Search over pressure for the effective hole mass of SO2 (Aea2)

Goal: find the pressure at which the effective hole mass of SO2 (Aea2) reaches 1.560 mₑ, within 0.040 mₑ. Calculations with EV93 in VASP. Geometry came from a prior HSE06+D3 relaxation. We can compute at 0, 1.5, 3 and 6 GPa, and at no setting in between.

Run 1: 0 GPa, result 2.368 mₑ.

Starting at an end of the range gave a value that was too high. That leaves settings on one side only. The next run uses 3 GPa and gives 1.767 mₑ.

The step went the right way but too little. At 6 GPa the result is 1.559 mₑ.

This is within tolerance of the target, so the search ends.

For exactly 1.560 mₑ, interpolation gives about 5.99 GPa.